### A worked search: work function across films with (110) faces

Here we search among crystals. There are 12 films with (110) faces to choose from. We want a work function of 3.76 eV (within 0.10 eV). Each calculation uses the unnamed code with r2SCAN+D3(BJ) and covers one candidate. We already know the mean nearest-neighbour distance of every candidate from earlier calculations. Here they are.

```
candidate        crystal structure    film  mean nearest-neighbour distance (Å)
TiAlCu2(110)               Heusler   6.3 Å                                 2.55
Zr4AgAu(110)                P4/mmm   9.2 Å                                 2.92
Hf2InPt2Sb(110)              I-42d   8.9 Å                                 2.68
TaC(110)                 rock salt   4.7 Å                                 2.17
HfCd(110)                   P4/nmm   4.3 Å                                 2.99
TaNbC2(110)                 P4/mmm   6.7 Å                                 2.16
AgSe(110)              zinc blende   6.3 Å                                 2.52
IrO2(110)                   rutile   9.5 Å                                 1.95
LiAl(110)                    Fd-3m  15.7 Å                                 2.70
Zr3Si(110)                  P4_2/n   7.7 Å                                 2.75
AuO(110)                    P2_1/c  14.0 Å                                 2.01
Ti4Al5Ag(110)               P4/mmm   8.0 Å                                 2.75
```

Among films with (110) faces, a larger mean nearest-neighbour distance mostly goes with a smaller work function. This guides our choice.

Candidate one is TaC(110), with a result of 4.14 eV. Too high, so the next pick has a larger mean nearest-neighbour distance. That is TiAlCu2(110), at 2.55 Å, and it comes out at 4.60 eV. The value for TiAlCu2(110) went the wrong way. A rule of thumb is only a tendency. Clearly the mean nearest-neighbour distance is not the whole story. We keep searching. Since the value exceeds the target, the next candidate should have a larger mean nearest-neighbour distance. This is Zr4AgAu(110), at 2.92 Å, which yields 3.79 eV. This crystal meets the target, 3.76 eV, and we stop after three runs.